The aim is to find the strain along [1-100] under uniaxial stress at which the basal-plane lattice thermal conductivity at 300 K of GaN (wurtzite) reaches 218.76 W/(m K), within 4.00 W/(m K). Calculations with PBEsol in VASP 6.6.1 are used to answer this. Runs can be performed at -2.4, -1.2, 0, +1.2 and +2.4 %, and at no settings in between.

The first run, at 0 %, gives 226.10 W/(m K). To learn which way the value moves, a second run is made at -2.4 %, since the result so far is too high. This run gives 233.70 W/(m K).

A linear estimate from the last two results places the target near +2.3 %, so the next run is at +2.4 %, the closest available setting. It yields 194.51 W/(m K). As the target lies between the results for 0 % and +2.4 %, we choose +1.2 %, in between, and obtain 207.94 W/(m K). Both neighbouring settings, 0 % and +1.2 %, miss the tolerance, although the target of 218.76 W/(m K) lies between their results. The search therefore reports 0 % as the closest, with 226.10 W/(m K). Interpolating linearly between the two results gives an estimate of about +0.5 %.